Candidates: 12 films with (010) faces. Wanted: an electron affinity of 3.8 eV, tolerance 0.1 eV. The electron affinity is computed candidate by candidate with HSE06 in VASP 6.6.1. Structures come from an earlier relaxation with PBEsol. The band gap of each candidate is known from earlier calculations. The table below lists them.

| candidate | crystal structure | film | band gap (eV) |
|---|---|---|---|
| SiGe3F(010) | – | 13 Å, H-capped, F at the surface | 0.93 |
| YScIn2N4(010) | – | 9 Å, Y at the surface | 2.29 |
| Al2InP3(010) | Imm2 | 5.9 Å | 0.98 |
| Sc2Sb2Te5Se(010) | Cm | 4.0 Å | 1.60 |
| Ge2TeS(010) | Cm | 6.0 Å | 0.93 |
| AlGa2In2P5(010) | Imm2 | 4.0 Å | 2.49 |
| Si2P2S(010) | Cmc2_1 | 12.5 Å | 1.94 |
| ScInN2(010) | C2/m | 8.1 Å | 0.59 |
| Mg2SnS3(010) | Immm | 8.2 Å | 1.62 |
| SiSnSeO3(010) | – | 9 Å, Se at the surface | 1.58 |
| In3Sb2As(010) | Imm2 | 20.3 Å | 0.81 |
| AlIn2SbAs2(010) | Imm2 | 8.7 Å | 1.33 |

Earlier results for films with (010) faces show a trend. Those with a larger band gap mostly have a smaller electron affinity. This guides the choice of the next candidate.

Candidate 1 is Mg2SnS3(010). The calculated electron affinity is 3.1 eV. Too low. So the next pick has a smaller band gap. AlIn2SbAs2(010), with 1.33 eV, gives 3.7 eV. This is the crystal that was looked for. The search ends here.